Which of 13 crystals of four elements has a minimum direct gap of 2.889 eV, within 0.200 eV? To answer this, we run r2SCAN calculations in GPAW, one candidate at a time. The table below lists the formation energy for each candidate, taken from earlier calculations.

```
candidate            formation energy (eV/atom)
Mg4Hg2TeSe5 (P3m1)                       −1.026
ScAl2B5As8 (Cm)                          −0.051
Y3AgAs2Te2 (P-4m2)                       −1.118
Ba2ZrSnO6 (Fm-3m)                        −3.051
MgCdHg2S4 (Pmm2)                         −0.746
Sr2ScNbO6 (P4/mmm)                       −3.361
AlInCu2O4 (P2/m)                         −1.718
AlGa6InSb8 (F-43m)                       −0.239
SrCaZr2O6 (I-42m)                        −3.566
ZrHf2Pb3O9 (P4/mmm)                      −2.698
AlGaInAs3 (P6_3mc)                       −0.459
AlAgW2O8 (P2/c)                          −2.255
ZnAlGaSe4 (I-4)                          −0.884
```

For crystals of four elements, earlier results link a higher formation energy to a smaller minimum direct gap in most cases, and this guides the choice.

1. We begin the search with AlGaInAs3. Its minimum direct gap comes out as 0.589 eV.
2. With the result below the target, we turn to a lower formation energy. The candidate AlAgW2O8 has a formation energy of −2.255 eV/atom and gives 2.505 eV.
3. The last two results suggest, by a straight line, a formation energy of about −2.615 eV/atom for the target. Among the candidates left, ZrHf2Pb3O9 (−2.698 eV/atom) is nearest, and its result is 2.883 eV.

That is close enough to 2.889 eV, and the search ends with this crystal.